**Dependence of the band gap of Si2GeSn (R3m) on thickness of a hydrogen-capped film with (11-20) faces**

This section determines the thickness of a hydrogen-capped film with (11-20) faces at which the band gap of Si2GeSn (R3m) reaches 2.072 eV, within 0.050 eV. The question is answered by calculations with PBE in SIESTA 5.4.2. The atomic positions and cell shapes were taken from earlier relaxations carried out with PBEsol. Results can be obtained at 4.1, 6.1, 8.1 and 10.2 Å, and at no other settings.

The starting point is 10.2 Å, which gives 0.997 eV. At the limit of the range the value obtained was lower than required. The search therefore moves inward to 8.1 Å, for which the calculation gives 1.175 eV.

Since the previous change was in the right direction but too small, the setting is advanced to 6.1 Å, where the result is 1.485 eV. Although the previous step moved toward the target, it fell short. The search continues further at 4.1 Å, which yields 2.076 eV. This value lies within the tolerance, and the search concludes.

All of the runs are collected below, in the sequence in which they were made.

```
thickness (Å),band gap (eV)
10.2,0.997
8.1,1.175
6.1,1.485
4.1,2.076
```